At which biaxial strain in the (001) plane does the density of ZrO2 (P4_2/nmc) reach 6.30 g/cm³, within 0.01 g/cm³? We answer this with PBEsol calculations in VASP 6.6.1. Calculations are available only at -2.4, -1.6, -0.8 and 0 %.

We begin at -0.8 % and obtain 6.22 g/cm³. The result so far is too low. Given that stretching a crystal usually lowers its density, -1.6 % is run next and yields 6.30 g/cm³. With this result within tolerance, the search for 6.30 g/cm³ ends.